# Effective hole mass of Na5InS4 (P2_1/m) as a function of share of S replaced by Se, and where it meets the target

We want to know at which share of S replaced by Se the effective hole mass of Na5InS4 (P2_1/m) comes to 0.53 mₑ, give or take 0.01 mₑ. The calculations were done with PBEsol in VASP. Keep in mind that we can run it at 37.5, 50, 87.5 and 100 %, and at no other setting.

At 87.5 %, the first calculation gave 0.49 mₑ. This is below the target, but a single run doesn't show which way to move. A second run at 50 % gave 0.56 mₑ. 50 % and 87.5 % are neighbouring settings, and the target of 0.53 mₑ lies between their results, but neither comes within the tolerance. The closer of the two is 50 %, at 0.56 mₑ. A straight line between the two results would reach 0.53 mₑ at about 66 %.